This section searches 17 films with (001) faces for an ionisation energy of 6.559 eV, within 0.100 eV. Each candidate is calculated in turn with PBE in GPAW.

The mean nearest-neighbour distance of each candidate is known from earlier calculations. The table lists these values.

```
candidate       crystal structure                     film  mean nearest-neighbour distance (Å)
Si2Sn3O10(001)                  –   8 Å, Si at the surface                                 1.83
SrSnTe2(001)                    –  13 Å, Sn at the surface                                 3.13
CsRb2Cl3(001)                   –  11 Å, Rb at the surface                                 3.39
Na3AsS4(001)              P-42_1c                   10.8 Å                                 2.46
PbSe(001)               rock salt                    9.3 Å                                 3.01
NaMnF4(001)                P2_1/c                   11.2 Å                                 1.93
BiS2(001)                    C2/m                   13.2 Å                                 2.42
HfSnO4(001)                  P2/c                    7.9 Å                                 2.06
SiGeO4(001)                  P2_1                   14.3 Å                                 1.67
Mg2ZnO3(001)                 Immm                   18.1 Å                                 2.09
Na2SO4(001)                  Fddd                   15.6 Å                                 1.75
SnO2(001)                  rutile                    8.1 Å                                 2.02
RbI(001)                        –   8 Å, Rb at the surface                                 3.66
CsGaS2(001)                  C2/c                    5.5 Å                                 2.56
BiVO4(001)                 I4_1/a                    5.9 Å                                 1.83
Cs2KI3(001)                     –  11 Å, Cs at the surface                                 3.60
SrTe(001)                       –  13 Å, Sr at the surface                                 3.32
```

For films with (001) faces, earlier results link mean nearest-neighbour distance and ionisation energy. A higher value of one mostly comes with a lower value of the other. The choice of candidates follows this.

The first candidate is PbSe(001). Its ionisation energy comes out as 4.525 eV. The target is higher than this. A smaller mean nearest-neighbour distance is needed. Na2SO4(001), with 1.75 Å, yields 6.973 eV. The straight line through the last two results points to a mean nearest-neighbour distance of about 1.96 Å. The next candidate is NaMnF4(001), at 1.93 Å. Its value is 6.490 eV. The target of 6.559 eV is reached within the tolerance. This crystal is the answer, found after three runs.